## How we set the minimum direct gap of Ba2LaTaO6 (Pmm2) by changing the pressure

We wanted to find the pressure at which Ba2LaTaO6 (Pmm2) had a minimum direct gap of 2.162 eV, give or take 0.100 eV. For that we ran PBEsol in SIESTA. Only the settings 0, 2, 4 and 8 GPa are admissible for the calculations.

At 4 GPa, the starting point, the calculation gave 2.506 eV.
Since the result was too high and one run said nothing about the direction, the next run went at 2 GPa. It came out at 2.994 eV.
That was the wrong way. The next run was at 8 GPa, on the opposite side, and came out at 1.904 eV.
We ran out of settings without a match. The neighbouring settings 4 GPa and 8 GPa bracketed 2.162 eV, yet both results missed the tolerance. Of the two, 8 GPa came closest, at 1.904 eV. Drawing a straight line between them put the target at roughly 6.3 GPa.